### Ni3IrSi4 (Pm): finding the right biaxial strain in the (010) plane for a target strain normal to the plane

This search looks for the biaxial strain in the (010) plane that brings the strain normal to the plane of Ni3IrSi4 (Pm) to 2.931 % (tolerance 0.300 %). Calculations use SevenNet-0 in SevenNet 0.13.0. The available settings are limited to -1.5, -0.75, +0.75 and +1.5 %, and the answer must be sought among these.

First run at +1.5 %: -2.679 %.
-0.75 % is the next setting to try, since the current value is too low and a crystal that is stretched in a plane usually gets thinner across it. It comes out at 1.310 %.
Drawing a straight line through the last two points puts the target near -1.66 %. So next is -1.5 %: 2.728 %.
This falls within the tolerance of the target, and the search ends after three runs.